The goal is a minimum direct gap of 1.47 eV for AlGaIn2S6 (P-6m2), give or take 0.01 eV. The question is what pressure gets there. We use HSE06@PBE calculations in GPAW to find out. These calculations start from structures that were already relaxed with PBEsol. Runs were possible at a fixed set of settings only. These were 0, 0.5, 1 and 2 GPa.

A first calculation at 0 GPa gives 1.31 eV. The search began at an extreme setting. The result came out too low. Only settings on one side can raise it, so 1 GPa is next. The new value is 1.40 eV. A straight line through the last two runs hits the target at about 1.78 GPa. The nearest available setting is 2 GPa. It gives 1.47 eV. That meets the target of 1.47 eV, so the search is over.